Matching a wanted ionisation energy within a set of films that contain aluminium

Among 11 films that contain aluminium, a crystal with an ionisation energy of 7.29 eV, within 0.10 eV, is sought. The candidates are calculated individually with LDA in VASP. The structures used here are those obtained from an earlier relaxation with PBEsol. Values of the band gap, known from earlier calculations, are listed for all candidates below.

```
candidate          crystal structure    film  band gap (eV)
SrAl2InSb(11-20)                P3m1   4.5 Å            0.5
Al5GaN6(10-10)                  P31m   9.4 Å            2.8
ScAlN2(11-20)                   P3m1   6.7 Å            2.2
La2AlGaO6(100)                  I4/m  10.8 Å            3.2
Al6As5P(010)                      Cm  18.0 Å            0.9
Sc2Al3InN6(10-10)               P31m  14.8 Å            2.1
AlInCu2O4(11-20)               P-3m1   7.7 Å            0.4
TaAlO4(100)                     C2/m  17.4 Å            3.6
Al2S3(0001)                     R-3c   8.2 Å            2.3
Al2O3(0001)                   P3_121  11.0 Å            3.4
AlGaO3(11-20)                    R-3   4.9 Å            2.1
```

The selection is guided by a trend seen in earlier results for films that contain aluminium: those with a larger band gap tend to have a higher ionisation energy.

The search starts with Al2S3(0001), and the result is 7.18 eV. Since the value falls short of the target, the next candidate has a larger band gap. This is Al5GaN6(10-10) (2.8 eV), which yields 6.14 eV. For Al5GaN6(10-10), the result departs from the target despite the trend, which indicates that factors other than band gap play a part. The search goes on. Being too low, the last result points to a larger band gap. Al2O3(0001), with 3.4 eV, is calculated next and gives 7.32 eV. With this result inside the tolerance, the crystal is identified and the search stops.